Selecting from crystals of three elements by minimum direct gap

We search 12 crystals of three elements for one with a minimum direct gap of 2.268 eV to within 0.200 eV, running r2SCAN calculations in GPAW one candidate at a time.

The table below lists the formation energy for every candidate, taken from earlier calculations.

| candidate | structure | formation energy (eV/atom) |
|---|---|---|
| NaPt2S3 | R-3m | -0.7496 |
| NaAgSe | P4/nmm | -0.6544 |
| Al4GeO8 | C2/m | -2.9297 |
| HfSi3C4 | P3m1 | -0.2147 |
| Rb2SnCl6 | Fm-3m | -1.7615 |
| Cs2BrF | Heusler | -2.3267 |
| Ag3SI | R3 | -0.2180 |
| MgWN2 | P6_3/mmc | -1.0745 |
| CaZnO2 | Cmmm | -2.2585 |
| AlAgTe2 | I-42d | -0.4424 |
| Si5Ge5Sn2 | Cm | 0.0911 |
| TlPbBr3 | I4/mcm | -1.1044 |

Earlier results for crystals of three elements show that those with a higher formation energy mostly have a smaller minimum direct gap. We use this to guide the choice.

The search begins with NaAgSe, which gives 0.727 eV. Since the result is below the target, we pick a crystal with a lower formation energy, namely Rb2SnCl6 (-1.7615 eV/atom). It gives 3.054 eV. From a straight line through the last two points, the target should sit at a formation energy of about -1.3876 eV/atom. TlPbBr3, at -1.1044 eV/atom, is the closest one left and gives 2.295 eV. With this result within the tolerance, we have found our crystal after three runs in total.